## The strain along [001] under uniaxial stress at which AlCu (P-1) reaches a target mean nearest-neighbour distance

We search for the strain along [001] under uniaxial stress that sets the mean nearest-neighbour distance of AlCu (P-1) to 2.4653 Å within 0.0020 Å. Each run uses PBE in SIESTA. Calculations are available only at -2, -1, 0, +1 and +2 %.

We begin with +1 %, which gives 2.4809 Å. The result to date is too high. The next step follows from the fact that stretching a crystal usually moves its atoms apart. Setting 0 % gives 2.4747 Å. The previous step helped but did not reach the target. We extend to -1 %, which gives 2.4651 Å. The search is complete after three runs, as this result lies within the tolerance. Between the runs, interpolation gives about -0.98 % for exactly 2.4653 Å.

The full sequence of runs is summarized below.

```
strain (%)	mean nearest-neighbour distance (Å)
1	2.4809
0	2.4747
-1	2.4651
```